In this example we had 11 films that contain zinc and wanted to find one with a work function of 4.902 eV, within 0.060 eV. We calculated the work function with PBEsol in VASP 6.6.1, one candidate at a time.

Before starting, we collected the mean nearest-neighbour distance of every candidate from earlier calculations, as shown in the following table.

```
candidate        crystal structure                    film  mean nearest-neighbour distance (Å)
Zn2GaNi4Si(110)                  –  8 Å, Si at the surface                                2.413
ZnAg3(0001)               P6_3/mmc                  11.6 Å                                2.802
LiZn3(0001)               P6_3/mmc                   6.4 Å                                2.687
MnZn(110)                CsCl type                   6.2 Å                                2.547
Nb3Zn2(001)                      –  8 Å, Zn at the surface                                2.781
EuZn3(110)                   Fm-3m                   4.7 Å                                2.679
ScZn(110)                CsCl type                  14.0 Å                                2.836
ZnGa2Au3(001)                    –  9 Å, Zn at the surface                                2.568
Ca2ZnAg(010)                  Amm2                   6.1 Å                                2.858
Hf2ZnRe(110)               Heusler                   6.9 Å                                2.751
ZnCoRuGe(110)                F-43m                   8.2 Å                                2.471
```

Our choice was guided by earlier results for films that contain zinc. In those, a larger mean nearest-neighbour distance had mostly come with a smaller work function. The search started with Ca2ZnAg(010). The calculation gave 3.302 eV. Too low. We moved to a crystal with a smaller mean nearest-neighbour distance and chose ZnCoRuGe(110), at 2.471 Å. Its result was 4.847 eV. Its result fell within the tolerance of the target, and we ended the search after two runs.